Which of 14 crystals that contain nitrogen has a minimum direct gap of 4.9 eV within 0.2 eV? Minimum direct gap is calculated one candidate at a time with TASK in GPAW. Prior structure relaxation: PBEsol. Known mean atomic mass of each candidate:

| candidate | structure | mean atomic mass (u) |
|---|---|---|
| Li3N | P6_3/mmc | 8.71 |
| YScN2 | C2/m | 40.47 |
| Ca3SbN | Pm-3m | 51.20 |
| Si3N4 | Fd-3m | 20.04 |
| InN | zinc blende | 64.41 |
| NbN | I4_1md | 53.46 |
| YScInN3 | Imm2 | 48.45 |
| YAl7N8 | P3m1 | 24.36 |
| Al7InN8 | P3m1 | 25.98 |
| AlGa2N3 | Immm | 34.74 |
| GaAl3N4 | Pm | 25.84 |
| SrZn2N2 | P-3m1 | 49.28 |
| Mg3H3N | Pm-3m | 12.85 |
| YScAlN3 | Imm2 | 33.81 |

For crystals that contain nitrogen, earlier results link a higher mean atomic mass mostly to a smaller minimum direct gap. The choice of candidates follows this.

For AlGa2N3, the first candidate, minimum direct gap is 2.8 eV.

Since the target is undershot, the next candidate is Mg3H3N, whose mean atomic mass is lower at 12.85 u, and it returns 5.8 eV.

The last two results, joined linearly, point to a mean atomic mass of about 19.42 u. Of those left, Si3N4 is closest (20.04 u). Result 4.9 eV.

This crystal is the one looked for, and the search ends here.